# Sr6SnPbO2 (P4/mmm): density controlled by share of Sr replaced by Ba

At which share of Sr replaced by Ba does Sr6SnPbO2 (P4/mmm) attain a density of 5.943 g/cm³, to within 0.030 g/cm³? This was determined from LDA calculations performed with GPAW. Calculations are available only at the following settings: 0, 33.3, 50, 83.3 and 100 %.

The first run, at 83.3 %, gives 6.266 g/cm³.

This is too high, and since the direction of change is not yet known, a second run was made at 100 %. It gives 6.362 g/cm³.

A linear estimate from the last two results places the target near 27 %. At the closest available setting, 33.3 %, we obtain 5.934 g/cm³.

This agrees with the target of 5.943 g/cm³ within the tolerance, and the search ends after three runs.

The complete set of runs is given in the following table, ordered as they were performed.

<table>
<tr><th>share replaced (%)</th><th>density (g/cm³)</th></tr>
<tr><td>83.3</td><td>6.266</td></tr>
<tr><td>100</td><td>6.362</td></tr>
<tr><td>33.3</td><td>5.934</td></tr>
</table>